The volume per atom across crystals that contain silicon and the search for a target value

Among 9 crystals that contain silicon, we look for a volume per atom of 10.8 Å³, allowing a tolerance of 0.2 Å³. The volume per atom is computed with HSE06 in the unnamed plane-wave code, one candidate at a time.

The following table gives the mean atomic mass, which is known for all candidates.

| candidate | mean atomic mass (u) |
|---|---|
| ZrTa2NbSi2 (Fmm2) | 100.4 |
| TaVSi (P4/nmm) | 86.7 |
| MoSi2 (Cmcm) | 50.7 |
| CdCu2SiTe4 (Aem2) | 97.2 |
| VMoSi4 (C2/m) | 43.2 |
| Al3Co4Si (R3) | 43.1 |
| TiVSi2Ge2 (F222) | 50.0 |
| Zr2TiSiO8 (Cmm2) | 32.2 |
| SiSnPb2O8 (Immm) | 57.4 |

The choice of the next candidate follows a tendency seen in earlier results for crystals that contain silicon, where a higher mean atomic mass mostly goes with a larger volume per atom. For ZrTa2NbSi2, the first candidate, the volume per atom comes out as 16.7 Å³. This is too high, so a crystal with a lower mean atomic mass comes next: TaVSi, whose mean atomic mass is 86.7 u. It gives 15.4 Å³. A linear estimate from the last two results places the target near a mean atomic mass of 38.2 u. The closest remaining candidate is Al3Co4Si (43.1 u), which yields 11.3 Å³. With the result above the target, we continue with Zr2TiSiO8, whose mean atomic mass is lower at 32.2 u. It gives 10.8 Å³. The search thus ends with this crystal, which meets the target within the tolerance.